**Selecting from crystals that contain zinc by band gap**

Sought among 12 crystals that contain zinc: a band gap of 2.03 eV, within 0.10 eV. Candidates are calculated one at a time with HSE06 in VASP. Crystal structures relaxed with PBEsol before these calculations. Mean atomic mass, already known, for each candidate:

```
candidate       structure  mean atomic mass (u)
Zn4S3O               P3m1                    47
MgZnCd2O4            Amm2                    47
CaTi2ZnO6          P4/mmm                    30
Zn2Be3CdTe3Se3       P31m                    74
ZnCd4Te5              R3m                   115
ZnIn2O4            spinel                    51
ZnGeCS               P3m1                    46
Zn5TeSe4             Imm2                    77
Zn2Cd2GeSn3O12         R3                    49
Mg3ZnO4            P4/mmm                    25
ZnSiO3               Pnma                    28
HfZn            CsCl type                   122
```

Earlier results for crystals that contain zinc show that a higher mean atomic mass mostly goes with a smaller band gap. This guides the choice of candidates.

First candidate: ZnCd4Te5, 1.56 eV. Since the result falls short, the next pick has a lower mean atomic mass: Zn5TeSe4 at 77 u, yielding 2.05 eV. Match found after two runs: this crystal meets 2.03 eV within tolerance.